We sought the biaxial strain in the (001) plane at which the maximum zone-centre phonon frequency without LO shift of SnSiO4 (Cmmm) reaches 779 cm⁻¹, within 2 cm⁻¹, using PBEsol calculations in VASP. Runs can be carried out only at 0, +0.8, +1.6 and +2.4 %, with no intermediate settings.

We began at 0 %, which yields 826 cm⁻¹.

With the first run placed at one end of the range of settings and its result too high, all remaining candidates lie on a single side. Among them, +0.8 % comes next, and it gives 810 cm⁻¹.

A straight line through the last two runs reaches the target at about +2.35 %. The nearest available setting is +2.4 %, which gives 780 cm⁻¹.

The result lies close enough to 779 cm⁻¹ to fall within the tolerance, and no further runs are needed.